We want the lattice parameter a of Mg3CdO4 (Pm-3m) to come to 4.352 Å, within 0.002 Å, by changing the pressure. Calculations with LDA in SIESTA show when it does. Only the settings 0, 1.5, 3, 4.5 and 6 GPa are available for runs.

The first run, at 0 GPa, gives 4.364 Å. Because pressure usually shortens the lattice parameters, a value that is too high points to 1.5 GPa. That run gives 4.351 Å. This is within the tolerance, so the search stops here.